## Finding the strain along [001] under uniaxial stress that gives CaS (rock salt) a chosen phonon-limited electron mobility at 300 K across the stress

The phonon-limited electron mobility at 300 K across the stress of CaS (rock salt) is to be brought to 80 cm²/(V s), within 1 cm²/(V s), by choosing the strain along [001] under uniaxial stress. PBEsol calculations in Quantum ESPRESSO are used. The mobility also draws on other calculations: HSE06 bands from VASP, and GGA electron–phonon couplings from Quantum ESPRESSO. The possible settings are -2, -1, 0, +1 and +2 %. Values between them were not calculated.

The first run, at +1 %, gives 77 cm²/(V s). This is too low. One run does not show which way to go. A second run is made at +2 %. It gives 73 cm²/(V s).

By a linear estimate, the target lies at about +0.2 %. The run is made at 0 %, the nearest possible setting. It yields 80 cm²/(V s). The result lies within the tolerance. No further runs were needed.